The goal here is to find, among 13 crystals that contain sulfur, a crystal with a minimum direct gap of 2.1 eV, within 0.1 eV. Each candidate is calculated separately with HLE17 in VASP 6.6.1. For the structure relaxation, HSE06+D3 was used, which is not the method behind the values shown here. Before the search begins, the mean atomic mass is known for every candidate. The table lists these values.

| candidate | structure | mean atomic mass (u) |
|---|---|---|
| Mg2Al2Te2S3 | P-3m1 | 50.44 |
| H3C4S | P2_1/c | 10.39 |
| Bi2Te2S | R-3m | 141.04 |
| W2TeSe2S | P3m1 | 114.21 |
| Mg2In2Te2S3 | P-3m1 | 69.96 |
| ZrS2 | CdI2 type | 51.78 |
| WS2 | R3m | 82.65 |
| P2Te2S | R-3m | 69.84 |
| PdPt3S8 | R-3m | 79.01 |
| SnS2 | R-3m | 60.94 |
| Sc2Te2S | R-3m | 75.43 |
| SnS2 | P6_3mc | 60.94 |
| Mg2Ga2Te2S3 | P-3m1 | 59.94 |

Earlier results for crystals that contain sulfur show that those with a higher mean atomic mass mostly have a smaller minimum direct gap. We use this to guide the choice of the next candidate.

The search starts with Bi2Te2S, which gives 0.8 eV. Since the result is below the target, we look for a lower mean atomic mass. PdPt3S8, at 79.01 u, gives 0.9 eV. That is too low. Moving to a lower mean atomic mass, we take Mg2Al2Te2S3, whose mean atomic mass is 50.44 u. Its result is 3.3 eV. Since the result is above the target, we look for a higher mean atomic mass. Sc2Te2S, at 75.43 u, gives 1.1 eV. The value falls short of the target, so we go to a lower mean atomic mass. For Mg2Ga2Te2S3 (mean atomic mass 59.94 u), the result is 2.4 eV. Too high. The next choice is Mg2In2Te2S3, with a higher mean atomic mass of 69.96 u, and it yields 2.1 eV. This crystal is the one we were looking for, so the search ends after six runs.